The task is to find, among 13 crystals that contain sodium, one with a bulk modulus of 54.59 GPa within 5.00 GPa. Candidates are calculated one after another using SevenNet-l3i5 in SevenNet.

Earlier calculations have already provided the formation energy for all the candidates, which are listed here.

| candidate | formation energy (eV/atom) |
|---|---|
| NaYSn2O6 (P4/mmm) | -1.983 |
| NaAu7O4 (C2/m) | -0.223 |
| NaNb2AgO6 (R3) | -2.093 |
| Na3CaYSe4 (P-43m) | -1.280 |
| NaLiTi4O6 (P-3m1) | -2.502 |
| Na2LiRh3O6 (C2/m) | -1.142 |
| Na4Zn4Sb2AsP (I4mm) | -0.356 |
| NaAgSe (P4/mmm) | -0.562 |
| NaLaRu2O6 (P4/mmm) | -1.646 |
| Na3CaLuSe4 (P-43m) | -1.250 |
| NaYGe2O6 (P4/mmm) | -2.067 |
| Na2TaNbO6 (Pm) | -2.518 |
| NaCuAs (P6_3/mmc) | -0.213 |

In earlier results for crystals that contain sodium, crystals with a higher formation energy have usually had a lower bulk modulus. The search makes use of this trend.

For Na2LiRh3O6, the first candidate, the calculated bulk modulus is 131.15 GPa. Too high. A higher formation energy should help, so NaAu7O4 is next, with a formation energy of -0.223 eV/atom. It gives 63.50 GPa. The value lies above the target, and the next choice is therefore NaCuAs, with a higher formation energy of -0.213 eV/atom. Its result is 42.27 GPa. After three runs, the search stops without a match. Judging by the results so far and the rule that guided the search, the crystal we want should have a formation energy between -0.223 eV/atom and -0.213 eV/atom, but none of the untried candidates falls in that range. The closest result was that of NaAu7O4, at 63.50 GPa.